The question is which of 8 crystals of 5 elements reaches a band gap of 1.074 eV, within 0.100 eV. I compute the candidates one by one with PBEsol in Quantum ESPRESSO 7.5.

For all candidates, the mean atomic mass is known in advance:

| candidate | mean atomic mass (u) |
|---|---|
| ZrHf2TiWN5 (Imm2) | 75 |
| Cs2AlInBr4Cl2 (I4/mmm) | 80 |
| Ga2InSbAsP (Pmn2_1) | 80 |
| NaLiTiMoO6 (R3) | 27 |
| MgZn3SiSnO8 (R3m) | 35 |
| Ti2V2Mn2FeCo (P4mm) | 53 |
| NaLiMgGeO4 (C2/m) | 24 |
| Rb2SeS2N2O3 (Pm) | 39 |

For crystals of 5 elements, a higher mean atomic mass has mostly gone with a smaller band gap in earlier results, and this guided my choice.

For MgZn3SiSnO8, the first candidate, I get 1.589 eV. Too high, so next comes Ti2V2Mn2FeCo with a higher mean atomic mass of 53 u, giving 0.000 eV. A linear estimate from the last two results points to a mean atomic mass near 41 u. The closest remaining candidate is Rb2SeS2N2O3, at 39 u, which gives 1.042 eV. So this crystal is the one I was looking for, found after three runs.